# Finding the number of layers at which CdBr2 (R-3m) reaches a target band gap

We want the number of layers at which CdBr2 (R-3m) has a band gap of 4.43 eV. A tolerance of 0.02 eV is allowed. The runs use HSE06@PBE in GPAW 26.7.0. Before these calculations, the structures had been relaxed with r2SCAN+D3(BJ). The setting is limited to a fixed set. It can take 1, 2, 3 and 5 layers, and nothing in between.

The first run is at 5 layers. It gives 3.99 eV. As the first run was made at an end of the range and fell short, there is just one direction left to explore. Trying 3 layers gives 4.08 eV. That moved toward the target but did not reach it. We continue to 1 layer, which gives 4.42 eV. The tolerance is met, and no further run is needed.